This memo tracks a search over 13 crystals that contain phosphorus. Target bulk modulus: 195.59 GPa, within 6.00 GPa. Runs use r2SCAN in VASP, one crystal at a time.

Earlier runs already give the volume per atom for all candidates. See the table.

\begin{tabular}{lr}
\hline
candidate & volume per atom (Å³) \\
\hline
In4SbAs2P (P-42m) & 29.38 \\
SnP (rock salt) & 21.34 \\
Cd2SnPbP4 (I-4) & 26.28 \\
NbP (I4\_1md) & 16.11 \\
In4AsP3 (Pm) & 26.39 \\
Mo3P2C (R32) & 13.11 \\
NiP2 (Pa-3) & 13.39 \\
Al2InP3 (P3m1) & 22.13 \\
GaInP2 (P3m1) & 22.94 \\
B4AsP3 (P-43m) & 12.12 \\
In4SbAsP2 (Pmm2) & 28.62 \\
Al3SbAsP (Imm2) & 24.06 \\
KHfPBr2 (P-6m2) & 30.89 \\
\hline
\end{tabular}

The choice follows a trend seen in earlier results. For crystals that contain phosphorus, those with a larger volume per atom mostly have a lower bulk modulus.

In4SbAsP2 is calculated first and gives 58.34 GPa. The result is below target. We move to a smaller volume per atom and pick NbP (16.11 Å³). Result: 194.45 GPa. The target was 195.59 GPa. This crystal meets it, so the search stops.